### Screening crystals that contain lead by transverse speed of sound

Calculations with MACE 0.3.16, using MACE-MPA-0, are performed candidate by candidate in order to find which of 11 crystals that contain lead has a transverse speed of sound of 2.547 km/s, within 0.050 km/s. The table below lists the volume per atom of each candidate, taken from calculations carried out previously.

| candidate | structure | volume per atom (Å³) |
|---|---|---|
| MnCu2PbS4 | I-42m | 20.939 |
| Hf2SnPb3O9 | P3m1 | 14.540 |
| NbAlPb2O6 | P4/mmm | 12.806 |
| Mg3PbTe2Se2 | Cm | 32.665 |
| LaNbAlPbO6 | F-43m | 12.438 |
| NbPbAsO6 | P312 | 14.340 |
| La8Sn5Pb | I-4 | 33.710 |
| GeSnPb5C5 | Cm | 20.238 |
| BaSrPb2O6 | P4/mmm | 16.103 |
| PbSe | rock salt | 30.216 |
| LiInPb2O6 | P-31m | 13.521 |

Which candidate to try is decided with reference to crystals that contain lead, for which earlier work shows that a larger volume per atom is mostly accompanied by a lower transverse speed of sound.

1. For MnCu2PbS4, the first crystal calculated, the transverse speed of sound is 1.315 km/s.
2. To raise the result, a candidate with a smaller volume per atom is needed, and LaNbAlPbO6 (12.438 Å³) is calculated next, giving 2.799 km/s.
3. Joining the last two results by a straight line suggests a volume per atom near 13.882 Å³. Among those left, LiInPb2O6 (13.521 Å³) is the nearest and gives 2.595 km/s.

The result agrees with the target of 2.547 km/s to within the tolerance, so this crystal is the one required.